Search over biaxial strain in the (001) plane for a set volume per atom in ZrMo2 (cubic Laves)

Calculations with EAM, run in LAMMPS, are used to find the biaxial strain in the (001) plane at which ZrMo2 (cubic Laves) has a volume per atom of 18.102 Å³ to within 0.050 Å³. No settings other than -2.4, -1.2, 0, +1.2 and +2.4 % are available for calculation.

The first run, at -1.2 %, gives 17.857 Å³. With the result too low and given that stretching a crystal usually gives it more volume, the search moves to +1.2 %: 18.311 Å³. A linear estimate from the last two runs puts the target near +0.1 %. The closest setting available, 0 %, gives 18.087 Å³. The result is close enough to the target, and no further runs are needed.